# Which of the point defects in crystals that contain germanium has the wanted maximum gap near the Fermi level

We search 14 point defects in crystals that contain germanium for a maximum gap near the Fermi level of 2.31 eV, within 0.10 eV. Candidates are calculated one by one with PBEsol in the unnamed plane-wave code.

The table below shows the distance to the site's neighbours of each candidate, as found in earlier calculations.

| candidate | crystal structure | defect | mean distance to neighbours (Å) |
|---|---|---|---|
| TiSiGeSnO8 | Imm2 | N-doped, cell of 36 atoms | 1.97 |
| ZnAg2GeSe4 | I-4 | B-doped, cell of 40 atoms | 2.08 |
| Zr3GeO8 | Cmmm | In-doped, cell of 48 atoms | 2.16 |
| PtGeSe2S2 | – | I-doped, sheet, cell of 36 atoms | 2.82 |
| SiGeSn2O8 | Imm2 | Al-doped, cell of 48 atoms | 1.92 |
| Sc2Ge2O7 | C2/m | B-doped, cell of 33 atoms | 1.49 |
| MgGeAs2 | I-42d | Cu-doped, cell of 40 atoms | 2.33 |
| CsGeBr3 | R3m | Sb-doped, cell of 35 atoms | 2.80 |
| GeTe2O6 | P2_1/c | 8.33% F | 2.22 |
| Si3GeO8 | C2 | B-doped, cell of 48 atoms | 1.46 |
| Si7Ge3 | Imm2 | 16.7% As | 2.45 |
| Hf3Ge3N8 | Imm2 | O-doped, cell of 28 atoms | 2.13 |
| CdGeP2 | I-42d | Bi-doped, cell of 40 atoms | 2.66 |
| SiGe | Cm | Sb-doped, −1% biaxial strain in the (10-10) plane, cell of 54 atoms | 2.57 |

Earlier results for point defects in crystals that contain germanium link the two properties: a larger distance to the site's neighbours usually means a smaller maximum gap near the Fermi level. We use this to choose. First comes Sb-doped CsGeBr3, with a result of 0.26 eV. The value is too low. Next comes In-doped Zr3GeO8, whose distance to the site's neighbours is smaller, at 2.16 Å. It gives 2.34 eV. This is the crystal we looked for.